Which pressure gives LaLuRu6Si4 (P6/mmm) the volume per atom we want?

The task is to find the pressure at which LaLuRu6Si4 (P6/mmm) has a volume per atom of 15.69 Å³, within 0.02 Å³, using PBEsol calculations in VASP. The calculations can only be run at a fixed set of settings: 0, 1.5, 3 and 4.5 GPa.

At 0 GPa, the starting point, the result is 15.93 Å³.

It is well established that pressure lowers the volume per atom. Given that the current value is too high, 3 GPa is the natural next choice, and it yields 15.70 Å³. That meets the target within the tolerance, so no further runs are needed.